In this section I try to find which of 12 crystals with the zinc-blende structure has a maximum zone-centre phonon frequency without LO shift of 669.5 cm⁻¹ to within 20.0 cm⁻¹, calculating the maximum zone-centre phonon frequency without LO shift of one candidate after another with LDA in GPAW 26.7.0.

Earlier calculations provide the bulk modulus of all the candidates, and these values are collected in the following table.

| candidate | bulk modulus (GPa) |
|---|---|
| TaC | 247.07 |
| InP | 71.80 |
| SnC | 144.61 |
| GaP | 92.32 |
| GaAs | 76.49 |
| InN | 147.99 |
| ZrC | 160.57 |
| SiGe | 85.52 |
| InAs | 61.42 |
| CdTe | 47.14 |
| GaN | 213.98 |
| ZnSe | 72.19 |

For crystals with the zinc-blende structure, earlier results indicate that a higher bulk modulus usually goes together with a higher maximum zone-centre phonon frequency without LO shift. This helped in deciding which candidate to try.

1. The first candidate is InAs, whose maximum zone-centre phonon frequency without LO shift comes out as 215.1 cm⁻¹.
2. Since the result is too low, I chose a crystal with a higher bulk modulus next, namely TaC (247.07 GPa), and it gives 659.7 cm⁻¹.

Since this result lies within the tolerance, this crystal is the one being looked for, and the search was complete after two runs.